Among 12 crystals of the CdI2 type, we look for one that reaches an elastic constant C13 of 12.2 GPa, within 0.8 GPa, calculating each candidate with rev-vdW-DF2 in VASP 6.6.1. The table below lists the formation energy of every candidate, taken from earlier calculations.

| candidate | formation energy (eV/atom) |
|---|---|
| HfTe2 | -0.819 |
| SnSe2 | -0.341 |
| TaS2 | -1.181 |
| PdO2 | -0.523 |
| CoI2 | -0.327 |
| GeSe2 | -0.127 |
| PtTe2 | -0.376 |
| NiBr2 | -0.603 |
| FeBr2 | -0.637 |
| TaSe2 | -0.792 |
| HfSe2 | -1.347 |
| TiSe2 | -1.154 |

Earlier results for crystals of the CdI2 type guide the search. In these crystals, the elastic constant C13 is mostly higher when the formation energy is higher. We begin with TiSe2 and obtain 15.8 GPa. A lower formation energy should bring the value down, so we try HfSe2 (-1.347 eV/atom) and find 8.6 GPa. Joining the last two results by a straight line, we expect the target at a formation energy of about -1.250 eV/atom. TaS2, at -1.181 eV/atom, lies nearest and gives 12.9 GPa. That matches the target of 12.2 GPa, and the search stops after three runs.